We searched for the biaxial strain in the (0001) plane at which the density of In2CS (P3m1) equals 5.502 g/cm³ to within 0.010 g/cm³. All runs used PBEsol+D3(BJ) as implemented in the unnamed plane-wave code. Only the settings -1, 0, +1 and +2 % can be computed.

The first run, at 0 %, gave 5.673 g/cm³. So far the result is too high. It is known that stretching a crystal usually lowers its density. The search therefore moves to +2 %. There the value is 5.506 g/cm³. This lies within the tolerance of the target value. No further runs are needed.